We looked for a crystal among 13 crystals of two elements whose maximum zone-centre phonon frequency without LO shift is 337.8 cm⁻¹, within 10.0 cm⁻¹, calculating one candidate at a time using PBEsol in VASP. Earlier calculations give the following values of mean nearest-neighbour distance for the candidates.

```
candidate         mean nearest-neighbour distance (Å)
CaF2 (Pnma)                                      2.30
PdS (P4_2/mmc)                                   2.31
ZrRh (CsCl type)                                 2.82
GaSb (I-4m2)                                     2.83
CoSe2 (Pa-3)                                     2.37
Al3Rh (R-3m)                                     2.60
CaF2 (Pnnm)                                      2.24
Zr2Fe (I4/mcm)                                   2.67
NiSe (P4_2/mmc)                                  2.30
NbTe4 (P4/mcc)                                   2.87
AgI (wurtzite)                                   2.79
GaF3 (R-3c)                                      1.90
CdCu (Fd-3m)                                     2.73
```

Earlier results for crystals of two elements show that those with a larger mean nearest-neighbour distance mostly have a lower maximum zone-centre phonon frequency without LO shift. This guides the choice of the next candidate. Starting with GaSb, the calculated maximum zone-centre phonon frequency without LO shift is 147.9 cm⁻¹. Too low, so we looked for a smaller mean nearest-neighbour distance. The choice is CoSe2, whose mean nearest-neighbour distance is 2.37 Å, and the result is 265.9 cm⁻¹. The value falls short, which points to a crystal with a smaller mean nearest-neighbour distance. Next is CaF2 (Pnnm) (2.24 Å), giving 429.5 cm⁻¹. The last two results, joined by a straight line, suggest a mean nearest-neighbour distance of about 2.31 Å. The nearest candidate still available is PdS at 2.31 Å. It gives 415.4 cm⁻¹. The search ends without a crystal to report. Its rule and the results so far say the mean nearest-neighbour distance should lie between 2.31 Å and 2.37 Å, yet every candidate left untried falls outside that range. The nearest result was 265.9 cm⁻¹, for CoSe2. The target had been 337.8 cm⁻¹, and four runs were made in total.